## Finding the share of Ge replaced by Sn that gives SiGe2C (Pmn2_1) a chosen lattice parameter a

This section looks for the share of Ge replaced by Sn at which SiGe2C (Pmn2_1) has a lattice parameter a of 3.155 Å. A deviation of 0.002 Å is allowed. The calculations use PET-OMat-S in UPET. Results can be computed for 0, 37.5, 50, 87.5 and 100 %, but not for any other setting.

The search begins at 87.5 %. Here the result is 3.151 Å.
This is too low. One result is not enough to tell which way to change the setting. I therefore tried 37.5 %, which gives 3.110 Å.
The value moved away from the target. I therefore switched to the other side, to 100 %. The result is 3.161 Å.
No setting meets the target of 3.155 Å. It falls between the results for 87.5 % and 100 %, which are neighbours. Both results miss the tolerance. The best choice is 87.5 %, which gives 3.151 Å. Linear interpolation puts the target at about 92 %.

The following table gives each run in the order of calculation.

| share replaced (%) | a (Å) |
|---|---|
| 87.5 | 3.151 |
| 37.5 | 3.110 |
| 100 | 3.161 |